This search covers 11 single layers. The goal is an effective hole mass of 0.406 mₑ, within 0.070 mₑ. Candidates are calculated one at a time with PBE in GPAW 26.7.0. We start from known values. The table shows the minimum direct gap of each candidate, taken from earlier calculations.

| candidate | minimum direct gap (eV) |
|---|---|
| ZnCdI4 | 2.279 |
| PbBr2 | 3.151 |
| ZrHf2SeS5 | 1.091 |
| AuBr | 2.081 |
| MgCdBr4 | 3.437 |
| Cd2PI | 0.583 |
| PbI2 | 2.840 |
| PbCl2 | 3.638 |
| BiPTe2Se | 0.777 |
| ZrHfTiS6 | 1.121 |
| YSnSbTe4 | 0.609 |

Earlier data on single layers help here. In these, the effective hole mass is mostly larger where the minimum direct gap is larger. This tells us which candidate to try.

ZnCdI4 is calculated first. Its effective hole mass is 0.622 mₑ. This is too high. So we pick a crystal with a smaller minimum direct gap: AuBr, with 2.081 eV. It gives 0.546 mₑ. Too high. We move to a smaller minimum direct gap and choose ZrHfTiS6 (1.121 eV). The result is 0.225 mₑ. Look at the range of minimum direct gap that the search points to. It runs from 1.121 eV to 2.081 eV. This range follows from the results so far and from the rule that guided the search. None of the remaining candidates lies in it. Of all crystals tried in the three runs, AuBr came nearest, at 0.546 mₑ. So the search ends without finding the wanted crystal.